### Density of TiAl3 (I4/mmm) as a function of biaxial strain in the (001) plane

The question is which biaxial strain in the (001) plane brings the density of TiAl3 (I4/mmm) to 3.319 g/cm³, within 0.006 g/cm³. It is answered by PBE calculations carried out with CP2K 2026.2. Runs are available at -0.75, 0, +0.75 and +1.5 % and at no intermediate or further settings.

At 0 %, the first calculation gives 3.358 g/cm³. The result so far is too high. Since stretching a crystal usually lowers its density, the next run used +1.5 %, which gave 3.280 g/cm³. A linear estimate based on the last two runs gives +0.75 %. This is rounded to the nearest available setting, +0.75 %, which gives 3.318 g/cm³. This is sufficiently close to the target of 3.319 g/cm³, so the search ends after three runs.